The task is to find, among 8 crystals that contain tantalum, a crystal whose shear modulus is 83.0 GPa to within 6.0 GPa. The shear modulus is computed with r2SCAN in the unnamed plane-wave code, one crystal after another. Previous calculations have already given the formation energy of all candidates, summarised below.

```
candidate         formation energy (eV/atom)
TaVC2 (P-3m1)                         -0.331
TaNbP2 (P-6m2)                        -1.061
Ta2Nb3 (R-3m)                         -0.005
Ta2Co (I4/mcm)                        -0.186
HfTa3C4 (P4/mmm)                      -0.847
TiTaCo6 (P-6m2)                       -0.064
TaNb2C3 (P-3m1)                       -0.714
Hf2TaC3 (P-3m1)                       -1.042
```

For crystals that contain tantalum, earlier results suggest a simple rule: a higher formation energy usually means a lower shear modulus. We let this rule steer the search.

The first calculation, for HfTa3C4, gives 223.0 GPa. That is too high, so the next candidate has a higher formation energy: Ta2Nb3, with -0.005 eV/atom. It gives 51.3 GPa. The linear estimate through the last two points is a formation energy of about -0.160 eV/atom. We calculate Ta2Co, whose formation energy of -0.186 eV/atom is closest, and get 81.8 GPa. This is the crystal that meets the target of 83.0 GPa, so the search is complete.